### Finding a crystal with a target formation energy among crystals that contain aluminium

The task is to find which of 10 crystals that contain aluminium has a formation energy of −0.585 eV/atom, within 0.030 eV/atom. The formation energy is calculated for one candidate at a time with PET-OMat-S in UPET.

For each candidate, the mean nearest-neighbour distance is already available from earlier calculations. The values are as follows.

```json
[
  {"candidate": "Al3GaP4 (Cc)", "mean nearest-neighbour distance (Å)": 2.3834},
  {"candidate": "Ti3AlCoNiRh2 (Amm2)", "mean nearest-neighbour distance (Å)": 2.6034},
  {"candidate": "Ta2AlCo (Pmmm)", "mean nearest-neighbour distance (Å)": 2.7284},
  {"candidate": "Al12W (Im-3)", "mean nearest-neighbour distance (Å)": 2.7336},
  {"candidate": "Al4Te (P4_2/nmc)", "mean nearest-neighbour distance (Å)": 2.6710},
  {"candidate": "AlGa5P6 (C222)", "mean nearest-neighbour distance (Å)": 2.3823},
  {"candidate": "AlBP2 (P1)", "mean nearest-neighbour distance (Å)": 2.0888},
  {"candidate": "Al4Sn (R-3m)", "mean nearest-neighbour distance (Å)": 2.8715},
  {"candidate": "AlIn3P2N2 (P3m1)", "mean nearest-neighbour distance (Å)": 2.2627},
  {"candidate": "HfTaAlN3 (P3m1)", "mean nearest-neighbour distance (Å)": 2.1329}
]
```

The search is guided by a trend seen in earlier results for crystals that contain aluminium. Those with a larger mean nearest-neighbour distance mostly also have a higher formation energy.

1. Our first calculation, for Al12W, gives a formation energy of −0.090 eV/atom.
2. That is too high, so the next candidate has a smaller mean nearest-neighbour distance: Al3GaP4, with 2.3834 Å. It gives −0.576 eV/atom.

Since this matches −0.585 eV/atom within the tolerance, the search ends with this crystal.